The aim is to find, among 11 crystals of three elements, one with a maximum atomic spin moment of 0.907 μB, within 0.100 μB. We calculate the maximum atomic spin moment for one candidate at a time with HSE12 in the unnamed code.

From earlier calculations, the candidates have the following values of mean nearest-neighbour distance:

| candidate | structure | mean nearest-neighbour distance (Å) |
|---|---|---|
| CoNiPt2 | P4/mmm | 2.654 |
| Al2CoPd6 | Cm | 2.543 |
| TiAlCu2 | P4/mmm | 2.596 |
| Ir3WO8 | Immm | 1.933 |
| Fe2PtSn | F-43m | 2.705 |
| Fe2PtPb | F-43m | 2.758 |
| Fe2PtSi | F-43m | 2.556 |
| GaFe2Pt | F-43m | 2.604 |
| TiAlAg2 | P4/mmm | 2.797 |
| Mg2VO3 | C2/m | 2.089 |
| Ti3WO8 | Immm | 1.941 |

Earlier results for crystals of three elements show that those with a larger mean nearest-neighbour distance mostly have a larger maximum atomic spin moment. This helps decide which candidate to try next.

Starting with Mg2VO3, we get 2.373 μB. The result is above the target, so the next candidate should have a smaller mean nearest-neighbour distance. Ir3WO8, with 1.933 Å, comes out at 0.371 μB. From the last two results, a straight line suggests a mean nearest-neighbour distance of roughly 1.975 Å. We try Ti3WO8 (1.941 Å), the nearest remaining, and get 0.939 μB. This is the crystal the search was after, found after three runs.